8 crystals of space group Imm2 are candidates. Target band gap: 2.51 eV, within 0.06 eV. Each is calculated in turn with PBE+D3(BJ) in GPAW.

The mean nearest-neighbour distance of each candidate is known from earlier calculations.

```
candidate  mean nearest-neighbour distance (Å)
Al2GaAs2P                                2.396
Ge2N2O                                   1.816
Al3SbAs2                                 2.488
Al3Sb2As                                 2.530
Al4GaAs5                                 2.457
Ga3Sb2As                                 2.535
Ga3AsP2                                  2.389
In3Sb2As                                 2.705
```

In earlier results for crystals of space group Imm2, the band gap is mostly smaller when the mean nearest-neighbour distance is larger. This is used to pick candidates.

1. Run 1 is Al3Sb2As, with band gap at 1.05 eV.
2. The value lies below the target, and a candidate with a smaller mean nearest-neighbour distance is taken: Ge2N2O (1.816 Å), which gives 2.55 eV.

This is the crystal sought, found after two runs.